Which of these 16 crystals of three elements has a minimum direct gap of 3.774 eV, give or take 0.200 eV? We go through them one by one, computing the minimum direct gap with HSE06@PBE in GPAW. The geometries used here come from an earlier relaxation with LDA.

For every candidate the mean atomic mass is already known, and here it is:

```
candidate	structure	mean atomic mass (u)
Al3GaO6	R3	24.7
InAlSb2	P-4m2	96.3
Li2PCl5	I4/m	27.8
LiGaO2	Pna2_1	27.2
SrCdO2	R-3m	58.0
GaSbO4	P3_121	42.6
ZrPbS3	Pnma	78.9
Al2InAs3	I-4m2	65.6
GaInP2	P3m1	61.6
WSnO5	Pmn2_1	54.6
Zn2CdS3	P3m1	56.6
CaHfO3	Pnma	53.3
MgPbSe2	P3m1	97.4
Zn2TeSe	P3m1	84.3
NaIO4	I4_1/a	35.6
GaIn3N4	P6_3mc	58.8
```

Earlier results for crystals of three elements show that a higher mean atomic mass mostly goes with a smaller minimum direct gap, and we use that to pick the next candidate.

1. The first candidate is WSnO5, with a minimum direct gap of 2.839 eV.
2. We're below the target, so we pick GaSbO4, whose mean atomic mass of 42.6 u is lower. That gives 3.854 eV.

With that result, close to 3.774 eV, this crystal is the one the search was looking for.